We look for a crystal with an electron affinity of 2.6 eV, give or take 0.1 eV, among 12 single layers. The electron affinity is computed for one candidate after another, with rev-vdW-DF2 in VASP. The crystal structures used here had been relaxed beforehand with PBE+D3(BJ). Below is the band gap of each candidate, as found in earlier calculations.

\begin{tabular}{lr}
\hline
candidate & band gap (eV) \\
\hline
GeSnSe4 & 0.197 \\
MoSeS & 1.680 \\
Bi2Te2Se & 0.873 \\
Hf3TiS8 & 0.579 \\
MgI2 & 3.607 \\
WS2 & 1.926 \\
SnO & 3.023 \\
Ga5InTe6 & 1.300 \\
ZrHf2Se6 & 0.433 \\
WTeS & 1.330 \\
MoS2 & 1.788 \\
ZrSnS4 & 0.236 \\
\hline
\end{tabular}

Among single layers, a larger band gap has mostly gone with a smaller electron affinity in earlier results. We use that to guide the choice. First up is WS2, with an electron affinity of 4.0 eV. Being too high, this points towards a larger band gap. The candidate SnO, with a band gap of 3.023 eV, gives 2.6 eV. That matches the target of 2.6 eV, and the search ends after two runs.